The biaxial strain in the (010) plane is sought at which the strain normal to the plane of TiVSiGe (Pm) reaches 0.91 %, within 0.20 %. This is answered by calculations with PBEsol in the unnamed plane-wave code. The runs are limited to -1.6, -0.8, +0.8 and +1.6 %.

At +1.6 %, a first value of -1.64 % is obtained. -0.8 % is chosen next. The reason is that the current value is too low and a crystal that is stretched in a plane usually gets thinner across it. The run at -0.8 % gives 0.92 %. This is within the tolerance, and the search ends. Interpolated between runs, the exact value 0.91 % would lie at about -0.791 %.